There are 12 films that contain oxygen to choose from. We want an electron affinity of 3.05 eV, with a tolerance of 0.10 eV. GPAW 26.7.0 computes one candidate at a time with PBEsol.

Earlier calculations give the band gap of each candidate. The table lists these values.

```
candidate       crystal structure                     film  band gap (eV)
Ga2O3(0001)                  R-3c                    9.0 Å            2.9
Mg2Ge3O8(100)                   –  10 Å, Mg at the surface            3.2
PtGeO3(010)                    Cc                   11.7 Å            0.4
Mg2SnO4(100)                 Pbam                    7.8 Å            1.8
ScInCu2O4(010)               C2/m                    8.1 Å            0.8
Sc2Si2O7(110)                C2/m                   10.1 Å            4.2
SrHf2PbO6(100)              I-42m                    5.7 Å            3.7
Si5Se2O8(0001)                  –   9 Å, Se at the surface            2.4
Cu2O(111)                   Pn-3m                    9.7 Å            0.6
ZnCdO2(11-20)                 R3m                    5.0 Å            1.1
CsSO2F(010)                  Pnma                   12.6 Å            4.2
Mg2SiO4(010)                 Pbam                    8.8 Å            3.7
```

Among films that contain oxygen, a larger band gap mostly goes with a smaller electron affinity. Earlier results show this. We use it to pick the next candidate.

1. The search begins with Ga2O3(0001). It gives 4.22 eV.
2. The value is too high. We choose Sc2Si2O7(110), whose band gap is larger, at 4.2 eV. It returns 3.03 eV.

This crystal fits. The search is complete after two runs.